At which pressure does the change in volume per atom of CuAg2Sn (Pmn2_1) come to -10.1 %, within 0.4 %? I tried to answer this with PBEsol calculations in VASP 6.6.1. Only the following settings could be computed: 5, 10, 15 and 20 GPa.

I started at 10 GPa and got -7.2 %. Too high, but a single run does not show which way the value moves. A second run at 5 GPa gives -4.0 %. Drawing a straight line through the last two results, I expect the target near 14.5 GPa. I ran the closest available setting, 15 GPa, and got -9.9 %. That is close enough to the target of -10.1 %, so the search ends after three runs.